**Tuning the lattice parameter b of TaB (Cmcm) by share of Ta replaced by V**

We search for the share of Ta replaced by V that brings the lattice parameter b of TaB (Cmcm) to 2.9511 Å, with a tolerance of 0.0100 Å. Each run uses PBEsol in VASP. The calculations can be set up for the following settings and no others: 0, 25, 50, 75 and 100 %.

A first run at 50 % returns 3.0511 Å.

The result exceeds the target. A second run at 100 % is needed to see the trend, and it yields 2.9491 Å. The value is close enough to the target, so the search ends after two runs.